This search looks for the pressure at which the band gap of AlS (P6_3/mmc) equals 1.53 eV within 0.02 eV. Each run is an rVV10 calculation in VASP 6.6.1. In this workflow I am limited to the settings 0, 1.5, 3 and 6 GPa.

At 1.5 GPa, the first calculation yields 1.38 eV. Since the result is too low and one point does not show the direction, I add a run at 3 GPa. It yields 1.28 eV. A linear estimate from the last two runs puts the target near -0.8 GPa, so I run at 0 GPa, the closest setting available. It gives 1.53 eV. This result is close enough to the target of 1.53 eV, and I end the search after three runs.

Below is the full list of runs described above, from first to last.

```
pressure (GPa)  band gap (eV)
1.5                      1.38
3                        1.28
0                        1.53
```